To find the biaxial strain in the (0001) plane that gives GaInCu2O4 (P-3m1) an in-plane stress of -2.535 GPa within 0.500 GPa, I ran a series of PBEsol calculations with VASP. Only a fixed set of settings could be run, namely -2.4, -1.2, +1.2 and +2.4 %.

A first run at -2.4 % resulted in -5.657 GPa. It is known that more stretching needs more tensile stress. Because the current value was too low, this pointed to -1.2 % as the next setting, and the run there gave -2.712 GPa. This is within the tolerance, so the search ended there after two runs.